Candidates come from a set of 12 crystals of space group P2/m, and optB88-vdW calculations in SIESTA give the mean nearest-neighbour distance of each in turn until one reaches 2.7260 Å, within 0.0100 Å.

Below, each candidate appears with its known mean atomic mass.

```
candidate,mean atomic mass (u)
TaBiBr8,102.92
TiTa2W3,160.21
TaNbS4,67.02
Bi2SeS2,112.21
TiSnSe2S2,64.77
TaNbMo2,116.44
ZrSeS,67.42
HfSeS,96.51
PtReTe4,148.62
TiSeS,52.97
Nb3MoSi8,49.95
HfSnSe4,102.18
```

Among crystals of space group P2/m, a higher mean atomic mass mostly goes with a larger mean nearest-neighbour distance, according to earlier results. The search uses this to choose among the candidates.

For the first candidate, ZrSeS, the calculation yields a mean nearest-neighbour distance of 2.6205 Å.

Since the value is too low, the next choice is HfSnSe4, with a higher mean atomic mass of 102.18 u. The calculation returns 2.7164 Å.

This crystal matches the target of 2.7260 Å, so no further candidate is needed.